Runs in UPET 0.3.1 with PET-OMAD-S are used to find the biaxial strain in the (111) plane at which the in-plane stress of Na3ClO (Pm-3m) comes to 1.2 GPa, to within 0.1 GPa. The choice is restricted to -2, -1, +1 and +2 %.

The search begins at +1 %, which gives 0.6 GPa.

+2 % is tried next because the value so far is too low and more stretching needs more tensile stress. The result is 1.2 GPa.

That is within the tolerance, so the search ends here.